# Finding the right pressure for the density of Sn5Te2SeS2 (I4mm)

The goal is to find the pressure at which the density of Sn5Te2SeS2 (I4mm) comes to 6.02 g/cm³, give or take 0.04 g/cm³. The tool for this is PET-OMat-S, run in UPET. Runs were possible at a fixed set of values, namely 0, 1.5, 3, 4.5 and 6 GPa.

A first run at 0 GPa returns 5.58 g/cm³.
So far the value is too low. Physics tells us that pressure raises the density. That points the search toward 3 GPa. The run there gives 6.00 g/cm³.
This meets the target closely enough, and the search ends.